### Thickness of a film with (110) faces as a means of adjusting the electron affinity of GaP (zinc blende)

The aim was to find the thickness of a film with (110) faces that brings the electron affinity of GaP (zinc blende) to 4.136 eV, within 0.006 eV. The calculations used PBE in VASP. Runs can be performed at 3.9, 7.8, 11.7 and 15.6 Å, and at no other setting.

We started at 3.9 Å and obtained 3.697 eV. Starting at the limit of the range, the first run gave too low a value. The remaining settings all lie on one side of it. Of these, 11.7 Å comes next. Its run gives 4.117 eV. The last change moved toward the target but fell short. A run further on, at 15.6 Å, gave 4.132 eV. This lies within the tolerance of the target value. No further runs are needed.